To find at which pressure the lattice parameter c of Sb2Te3 (R-3m) comes to 28.9923 Å, within 0.0500 Å, we ran calculations with PBE+D3(BJ) in the unnamed plane-wave code. Runs are possible at 0, 1.5, 3, 4.5 and 6 GPa and at no other setting.

The search begins at 0 GPa. The result is 29.8439 Å.

So far the result is too high. It is known that pressure usually shortens the lattice parameters, and this points to 1.5 GPa as the next setting. That run gives 29.4436 Å.

The straight line through the last two points crosses the target at about 3.2 GPa. Running at 3 GPa, the closest available setting, gives 29.1772 Å.

A straight line through the last two runs reaches the target at about 4.0 GPa. The nearest available setting is 4.5 GPa, which gives 28.9763 Å.

This is within the tolerance, so the search ends here after four runs.

All of the runs described above appear in the table below, listed in order of execution.

```
pressure (GPa)    c (Å)
0               29.8439
1.5             29.4436
3               29.1772
4.5             28.9763
```